# Finding the pressure that gives Ti3WSi4 (Pmm2) a chosen density

Which pressure gives Ti3WSi4 (Pmm2) a density of 6.43 g/cm³? The tolerance is 0.01 g/cm³. Runs with PET-OMat-S in UPET settle this. Runs are available only at the following settings: 0, 2, 4, 6 and 8 GPa.

At 0 GPa the result is 6.13 g/cm³. It is known that pressure raises the density. The value reached so far is too low. The next run therefore uses 4 GPa. Its result is 6.29 g/cm³. The last two runs define a straight line. It meets the target at about 7.5 GPa. At 8 GPa, the nearest setting, the value is 6.43 g/cm³. This lies within the tolerance, and the search ends.